**Adjusting the band gap of BiSbTeSe2 (single layer) by biaxial strain in its plane**

For BiSbTeSe2 (single layer), the task is to locate the biaxial strain in its plane that gives a band gap of 0.712 eV, with a tolerance of 0.008 eV. The runs are done with PBE in VASP 6.6.1. It is worth keeping in mind that the runs are limited to a fixed set of settings, namely 0, +1, +2 and +3 %.

The search begins at +1 %, where the value is 0.766 eV. Too high, then. To learn which way to go, a second run is made at 0 %, and it gives 0.825 eV. The linear estimate from the last two runs is about +1.9 %. The nearest available setting is +2 %, and there the value is 0.713 eV. This is within the tolerance of the target, so the search ends here.